## Maximum atomic spin moment among crystals of space group P-6m2 that contain antimony

The aim is to find, among 11 crystals of space group P-6m2 that contain antimony, one with a maximum atomic spin moment of 0.853 μB within 0.100 μB. Candidates are calculated one after the other with PBE in VASP.

For each candidate, the density of states near the Fermi level from earlier calculations is given in the table.

```
candidate  DOS within 0.2 eV of the Fermi level (states/eV per atom)
Mn2PbSb                                                         0.54
Mn2BiSb                                                         0.54
CrWSb2                                                          0.65
Cr2SbP                                                          0.75
VWSb2                                                           0.76
Cr2SbAs                                                         0.65
Mn2CdSb                                                         0.85
Fe2SbP                                                          0.94
InCo2Sb                                                         0.81
Cr2BiSb                                                         0.58
Mn2SbAs                                                         0.58
```

Earlier results for crystals of space group P-6m2 that contain antimony show that those with a higher density of states near the Fermi level mostly have a smaller maximum atomic spin moment. This trend guides the choice of candidates.

Starting with Mn2CdSb, the result is 3.522 μB.

The result exceeds the target. The next candidate therefore has a higher density of states near the Fermi level: Fe2SbP (0.94 states/eV per atom), which gives 0.901 μB.

The crystal matches the target value 0.853 μB within the tolerance, which ends the search.